The task is to find the biaxial strain in the (10-10) plane that brings the volume per atom of Ni6Si2B (P-62m) to 10.119 Å³. A deviation of up to 0.010 Å³ is accepted. We use PET-OMAD-S in UPET 0.3.1. We can compute results at -0.8, 0, +0.8 and +1.6 %, and at no other setting.

A first run at 0 % gives 9.965 Å³. The current result is too low. Because stretching a crystal usually gives it more volume, the search turned to +1.6 %, which gave 10.120 Å³. The result lies within the tolerance. No further runs are needed. The runs suggest, by interpolation, that 10.119 Å³ is reached exactly at about +1.590 %.